Using r2SCAN in the unnamed code, we look for the share of Zn replaced by Hg that brings the Poisson's ratio of ZnSe (wurtzite) to 0.3131, allowing a tolerance of 0.0050. No settings other than 0, 25, 50, 75 and 100 % were considered in the runs.

The search opens with a run at 50 %, which gives 0.3457.

The value lies above the target. Since one run alone cannot show the direction, we try 0 % next and obtain 0.3031.

Because the target falls between the results at 0 % and 50 %, the next choice is 25 %, lying in between, which returns 0.3260.

The search ends without a suitable setting. The target, 0.3131, falls between the results for 0 % and 25 %, two adjacent settings, and neither lies within the tolerance. The nearer result is that of 0 %, at 0.3031. Interpolating linearly between them suggests the target would be reached near 11 %.